At which pressure does the lattice parameter a of ZrGeO4 (I4_1/a) reach 4.8044 Å, within 0.0040 Å? This is determined here through LDA calculations in GPAW. The runs were restricted to 0, 5, 10 and 15 GPa, and no other settings can be evaluated.

A first calculation is made at 10 GPa, with the result 4.7788 Å. At this stage the result is too low. It is known that pressure usually shortens the lattice parameters. The search therefore moves to 0 GPa, where the value is 4.8316 Å. A straight line through the last two runs reaches the target at about 5.2 GPa. The nearest available setting, 5 GPa, gives 4.8042 Å. This meets the target within the tolerance. The search concludes after three runs.